At which biaxial strain in the (100) plane does the mean nearest-neighbour distance of AlGaCo2 (P4/mmm) reach 2.4765 Å, within 0.0008 Å? We answer this with optB88-vdW calculations in CP2K. Calculations are available only at -0.8, 0, +0.8 and +1.6 %.

At 0 %, the result is 2.4804 Å. The current value is too high, and stretching a crystal usually moves its atoms apart. The search therefore moves to -0.8 %, with 2.4767 Å. This is within tolerance, and the search ends.